At which biaxial strain in the (001) plane does the strain normal to the plane of Sc3Al2N5 (Immm) reach 0.419 %, within 0.040 %? We answer this with calculations using PET-OMat-S in UPET. Settings in between cannot be run. The allowed settings are -1, -0.5, +0.5 and +1 %.

We start at +1 %. The result is -0.399 %.
Our value is too low. It is known that a crystal that is stretched in a plane usually gets thinner across it. This points to +0.5 % as the next setting. With +0.5 %, the value is -0.202 %.
Draw a straight line through the last two results. It meets the target near -1.08 %. The closest setting we can use is -1 %, which gives 0.440 %.
This result matches 0.419 % within the tolerance. So the search is complete.